Effect of share of V replaced by Ge on the volume per atom of VS2 (rutile)

Target: a volume per atom of 17.323 Å³ for VS2 (rutile), within 0.100 Å³. Setting varied: share of V replaced by Ge. Method: r2SCAN in the unnamed code. Values are available at 0, 25, 50 and 100 %. Other settings have no entries.

Run 1 is at 50 %. The result is 19.001 Å³. This is too high. One run does not show which way to go, so a second run is made at 100 %. It gives 20.167 Å³. The last step went the wrong way. The next run is at 25 %, on the other side. It gives 18.552 Å³. The direction is right, but the step was too small. A run at 0 % gives 17.346 Å³. This matches the target of 17.323 Å³ within the tolerance. The search stops after four runs.